The shear strain between [001] and [110] required for CdTe (zinc blende) to have a band gap of 0.407 eV, within a tolerance of 0.005 eV, is found through a series of optB88-vdW calculations in CP2K 2026.2. Calculations are available only at the settings 0, +1.5, +3 and +4.5 %.

The search begins at 0 %, where the result is 0.473 eV. The value from the first run, made at the end of the available range, is too high. The search accordingly moves to the settings that remain on one side, beginning with +1.5 %, which gives 0.439 eV.

The last two runs, joined by a straight line, point to roughly +2.9 %. At +3 %, the closest setting that can be used, the result is 0.408 eV. This value lies within the tolerance of the target, so the search stops here.